## Finding the biaxial strain in the (0001) plane at which AlGa5As6 (R3) reaches a set density

Using PBE in the unnamed code, I search for the biaxial strain in the (0001) plane that gives AlGa5As6 (R3) a density of 4.73 g/cm³, with a tolerance of 0.01 g/cm³. In this workflow I am limited to the settings 0, +1.2, +2.4 and +3.6 %.

My first run is at +3.6 % and gives 4.55 g/cm³. At this point the result was too low. It is known that stretching a crystal usually lowers its density, so the next run used +2.4 % and gave 4.64 g/cm³. Drawing a straight line through the last two points, I expect the target at about +1.2 %. The run at +1.2 %, the nearest setting, gives 4.73 g/cm³. This result is close enough to the target of 4.73 g/cm³, and I end the search after three runs.